**Finding the biaxial strain in the (010) plane that gives Al3GaO6 (Cm) a chosen volume per atom**

We want the volume per atom of Al3GaO6 (Cm) at 10.76 Å³, within 0.04 Å³. Calculations with PBE in the unnamed code tell us which biaxial strain in the (010) plane achieves this. Here the calculation accepts only a few settings, namely 0, +1.5, +3 and +4.5 %.

At 0 %, our first run yields 10.02 Å³.

The value so far is too low. Since stretching a crystal usually gives it more volume, we move to +1.5 %, which gives 10.25 Å³.

A linear estimate from the last two runs points to about +4.8 %. We run at +4.5 %, the closest setting we have, and get 10.75 Å³.

We are now within the tolerance, so no further run is needed. The search takes three runs in total.